The aim here is to find the biaxial strain in the (001) plane at which CsCaI2Br (Pmmm) attains a maximum zone-centre phonon frequency without LO shift of 259.72 cm⁻¹, to within 3.00 cm⁻¹. The maximum zone-centre phonon frequency without LO shift is computed with PBEsol in VASP. It should be kept in mind that the calculations were restricted to -2, -1, 0, +1 and +2 %.

We begin at -1 %, where the calculation yields 243.67 cm⁻¹.

As the result is too low and the direction of change is not yet known, a second calculation at +1 % follows, giving 209.88 cm⁻¹.

A linear estimate from the last two results places the target near -1.9 %. We therefore run at -2 %, the closest available setting, and obtain 260.87 cm⁻¹.

The value falls within the tolerance, and the search stops here, having used three runs.